Among 9 crystals that contain titanium, one with a density of states near the Fermi level of 0.57 states/eV per atom, within 0.03 states/eV per atom, is to be found. Candidates are calculated one at a time with PBE in CP2K.

The candidates and their mean nearest-neighbour distance, taken from earlier calculations:

```
candidate     structure  mean nearest-neighbour distance (Å)
TiVW2Si4           Pmm2                                 2.55
TiNiSb     half-Heusler                                 2.59
Ti2VSi6            Fmmm                                 2.60
Ti3TaSi4           Pmmm                                 2.60
Ti2PtWSi4            Pm                                 2.49
TiCu             P4/nmm                                 2.62
LuTi5            P6/mmm                                 2.78
ZrHfTiN3           P3m1                                 2.21
HfTiSi2            Pmmm                                 2.70
```

Previous results for crystals that contain titanium indicate that a larger mean nearest-neighbour distance mostly comes with a higher density of states near the Fermi level. Candidates were chosen with this in mind.

For LuTi5, taken first, the density of states near the Fermi level is 1.98 states/eV per atom.

Too high. Next comes ZrHfTiN3, whose mean nearest-neighbour distance is smaller (2.21 Å). Result: 0.35 states/eV per atom.

Below target, so the next candidate has a larger mean nearest-neighbour distance: Ti2PtWSi4 at 2.49 Å, giving 0.44 states/eV per atom.

The value lies below the target. A larger mean nearest-neighbour distance is therefore sought, and TiVW2Si4, at 2.55 Å, gives 0.56 states/eV per atom.

This crystal meets the target. The search was completed in four runs.